Which of 10 crystals that contain gallium has a Young's modulus of 84 GPa, within 5 GPa? To find out, I calculated the Young's modulus of the candidates one at a time with PBEsol in VASP 6.6.1.

The table below lists the formation energy of each candidate, as known from earlier calculations.

| candidate | structure | formation energy (eV/atom) |
|---|---|---|
| Li3Ga2 | R-3m | -0.339 |
| ScGaCu2O4 | C2/m | -1.885 |
| GaIn4Sb2P3 | R3m | -0.081 |
| Al2GaSb2As | P3m1 | -0.151 |
| ScGaN2 | P4/mmm | -1.045 |
| Sc5GaN6 | P-6m2 | -1.653 |
| Al5GaP2N4 | P31m | -0.838 |
| ScGaCu2O4 | R-3m | -1.896 |
| Al3GaSb4 | Amm2 | -0.109 |
| GaP | rock salt | -0.059 |

Earlier results for crystals that contain gallium show that those with a higher formation energy mostly have a lower Young's modulus. I used this to guide the choice of candidates.

The first candidate was ScGaCu2O4 (C2/m), for which the Young's modulus came out as 134 GPa.

Since this exceeds the target, I turned to a crystal with a higher formation energy, namely Sc5GaN6 (-1.653 eV/atom), and obtained 184 GPa.

With Sc5GaN6 the result moved the wrong way, contrary to expectation from the formation energy. Other factors evidently play a part, and I carried on with the search. To bring the value down, the next crystal needed a higher formation energy. I took Al5GaP2N4, with -0.838 eV/atom, and the result was 189 GPa.

The value for Al5GaP2N4 departed from the target rather than approaching it. The formation energy therefore cannot be all that matters, but the search continued. To bring the value down, the next crystal needed a higher formation energy. I took GaP, with -0.059 eV/atom, and the result was 88 GPa.

The search can stop here, as this crystal matches the target value, 84 GPa.